A density of 2.385 g/cm³, within 0.005 g/cm³, was sought for Na2Mg3P2S (P4/mmm) by varying the biaxial strain in the (001) plane. All runs were performed with PBEsol in VASP. Calculations can be performed only at the following settings: -2.4, -1.6, -0.8 and 0 %.

The calculation at -2.4 %, the first of the series, gave 2.450 g/cm³.

Because stretching a crystal usually lowers its density, a value that is too high indicates on which side the next setting should lie. Accordingly, -0.8 % was tried, with a result of 2.387 g/cm³. The value agrees with the target of 2.385 g/cm³ within the tolerance, and the search was therefore stopped after two runs.